Goal: among 11 crystals that contain silicon, one with a static permittivity of 3.75, within 0.40. Candidates run one by one with PBE in Quantum ESPRESSO.

From earlier calculations, the candidates have the following minimum direct gaps.

| candidate | structure | minimum direct gap (eV) |
|---|---|---|
| ZrSiO4 | F-43m | 4.9 |
| TiPtSi | half-Heusler | 1.7 |
| Ge2SiN4 | I-42d | 2.5 |
| Si5GeN8 | I-4 | 3.7 |
| SiO2 | P3_221 | 6.0 |
| Mg2SiSnN4 | I-4 | 2.4 |
| SiO2 | P2_13 | 5.6 |
| SiGe3O8 | P2 | 2.2 |
| SiO2 | R32 | 5.6 |
| Si3SnC4 | P3m1 | 2.6 |
| MgSiN2 | Pna2_1 | 4.4 |

For crystals that contain silicon, earlier results link a larger minimum direct gap mostly to a lower static permittivity, which guides the next choice.

Run 1 is Ge2SiN4, with static permittivity at 11.02.

This is too high, so a crystal with a larger minimum direct gap is taken next: MgSiN2, whose minimum direct gap is 4.4 eV. It gives 8.92.

To bring the result down, SiO2 (P2_13) was tried, having a larger minimum direct gap of 5.6 eV. It gives 4.01.

This crystal meets the target of 3.75 within tolerance. Search ends.